## Searching among crystals that contain aluminium for a given Debye temperature

The search concerns 14 crystals that contain aluminium, and the goal is a Debye temperature of 485.41 K, within 30.00 K. With PET-OMAD-S in UPET, the candidates are calculated one at a time.

The table below lists the mean atomic mass of each candidate, which is already known.

| candidate | structure | mean atomic mass (u) |
|---|---|---|
| AlSb3As3P | Pm | 81.0 |
| Al3InP4 | P-43m | 40.0 |
| Al2W3Mo3 | R32 | 111.7 |
| AlMoN2 | R-3m | 37.7 |
| Al2GaAs2N | I-4m2 | 47.9 |
| AlN | rock salt | 20.5 |
| Al5GaIn6As2P10 | P1 | 56.4 |
| Sc2Al2GaN5 | R3m | 28.4 |
| YAlO3 | P3m1 | 32.8 |
| Al2Os | I4/mmm | 81.4 |
| Al6GaBP8 | P-42m | 30.6 |
| AlIn2Sb3 | Imm2 | 103.7 |
| NbAl2C3 | Immm | 30.5 |
| AlBPN | P3m1 | 20.7 |

Within crystals that contain aluminium, earlier results show the Debye temperature mostly falling as the mean atomic mass rises, so that a higher mean atomic mass points to a lower Debye temperature. This guides the selection.

1. A first calculation, for AlMoN2, yields a Debye temperature of 901.80 K.
2. With the last value too high, Al2Os is taken next, as its mean atomic mass (81.4 u) is higher. The calculation yields 479.09 K.

Here the target of 485.41 K is met, and the crystal in question has been found after two runs.